This search concerns 12 films with (001) faces that contain arsenic, of which one with a surface energy within 0.05 J/m² of 0.34 J/m² is to be found. Each candidate is evaluated separately in SevenNet with SevenNet-0.

The following values of mean nearest-neighbour distance were taken from earlier calculations on the candidates.

| candidate | crystal structure | film | mean nearest-neighbour distance (Å) |
|---|---|---|---|
| FeAs4(001) | C2/c | 20.7 Å | 2.302 |
| Ca3AsN(001) | Pnma | 13.3 Å | 2.496 |
| LaAs(001) | rock salt | 9.3 Å | 3.038 |
| Al2GaAs3(001) | Immm | 16.8 Å | 2.577 |
| Mg2CuAgAs2(001) | P-4m2 | 19.9 Å | 2.727 |
| BiAsO4(001) | I4_1/a | 11.9 Å | 1.845 |
| SnAs(001) | rock salt | 17.2 Å | 2.818 |
| LuNi4As2(001) | P4_2/mnm | 9.3 Å | 2.428 |
| CoNiAs2(001) | Pnnm | 12.7 Å | 2.340 |
| ZrNi4As2(001) | P4_2/mnm | 7.4 Å | 2.406 |
| IrAs2(001) | P2_1/c | 8.5 Å | 2.432 |
| Na2CdFeAs2(001) | P-4m2 | 7.2 Å | 2.851 |

Among films with (001) faces that contain arsenic, a larger mean nearest-neighbour distance has mostly been found together with a lower surface energy in earlier results, and the search is guided accordingly.

FeAs4(001) was calculated first and yielded 0.71 J/m².

As the last result is too high, Al2GaAs3(001), with a larger mean nearest-neighbour distance (2.577 Å), was calculated next and gave 0.40 J/m².

Joining the last two results by a straight line, the target corresponds to a mean nearest-neighbour distance of approximately 2.630 Å. The calculation for Mg2CuAgAs2(001), the nearest remaining candidate at 2.727 Å, gave 0.35 J/m².

The value falls within the tolerance, so the search was stopped at this crystal.